Runs with LDA in PySCF 2.15.1 are used to find the biaxial strain in the (11-20) plane that brings the minimum direct gap of SnC (P6_3mc) to 1.93 eV, within 0.01 eV. All structures had first been relaxed, using PBEsol. Calculations are available only at -2.4, -1.6, -0.8 and 0 %.

The first run, at -0.8 %, gives 1.88 eV.

Too low, but a single run gives no direction. A second run at -1.6 % gives 1.94 eV.

That lies close enough to the target of 1.93 eV, and the search stops here.